Using PBEsol in SIESTA 5.4.2, we searched for the strain along [0001] under uniaxial stress giving a volume per atom of 18.48 Å³ for CuSn (NiAs type), to within 0.01 Å³. Runs were possible only at 0, +0.75, +1.5 and +2.25 %.

The first run, at 0 %, gave 18.34 Å³. Because stretching a crystal usually gives it more volume, and the value so far was too low, we moved to +0.75 %. It gave 18.41 Å³. A linear estimate from the last two runs put the target near +1.50 %, so we ran at +1.5 %, the closest setting available. It gave 18.48 Å³. This met the target of 18.48 Å³ within the tolerance after three runs in total.